## Finding the pressure that gives TaReMo2S8 (P2/m) a target lattice parameter b

The aim of this search is to find the pressure at which the lattice parameter b of TaReMo2S8 (P2/m) reaches 3.176 Å, within 0.004 Å. Each run is a rev-vdW-DF2 calculation in VASP 6.6.1. The set of settings for which runs can be carried out is fixed to 0, 1.5, 3 and 4.5 GPa.

A first run is made at 0 GPa. It gives 3.208 Å.

So far the value is too high. It is known that pressure usually shortens the lattice parameters, and this points to 3 GPa as the next setting. The run there returns 3.165 Å.

The target falls between the results for 0 GPa and 3 GPa, so a setting between them is chosen next: 1.5 GPa, which gives 3.185 Å.

At this point the search stops with no match. The results for 1.5 GPa and 3 GPa enclose the target of 3.176 Å, but both lie outside the tolerance, and no setting exists between them. The closest result belongs to 1.5 GPa, which gives 3.185 Å. A straight line through the two results meets the target at about 2.2 GPa.

All of the runs from the steps above are collected here in the order they were carried out.

| pressure (GPa) | b (Å) |
|---|---|
| 0 | 3.208 |
| 3 | 3.165 |
| 1.5 | 3.185 |